**Tuning the mean nearest-neighbour distance of MgZn7O8 (P3m1) by biaxial strain in the (0001) plane**

Target: mean nearest-neighbour distance of 1.958 Å for MgZn7O8 (P3m1), within 0.001 Å. Setting to vary: biaxial strain in the (0001) plane. Calculations with PET-OMAD-S in UPET. The available settings are -3, -2, -1 and 0 %. Nothing in between can be run.

Started at 0 %. Result: 1.971 Å. The result is too high. From physics, stretching a crystal usually moves its atoms apart. So the search goes to −1 %. It gives 1.964 Å. From a straight line through the last two results: about −1.9 %. Nearest setting, −2 %, gives 1.958 Å. The result is within the tolerance. The search is finished after three runs.